Finding the right biaxial strain in the (100) plane for a target density in HfPbO3 (Amm2)

For HfPbO3 (Amm2), I searched for the biaxial strain in the (100) plane that sets its density to 9.985 g/cm³, within 0.020 g/cm³, using PBEsol in Quantum ESPRESSO. Only the following settings could be computed: -1.2, 0, +1.2 and +2.4 %.

At 0 %, the result is 10.161 g/cm³. So far the value was too high. It is well established that stretching a crystal usually lowers its density, so the next setting to try was +1.2 %, and it gave 9.995 g/cm³. This falls within the tolerance, and I stopped there.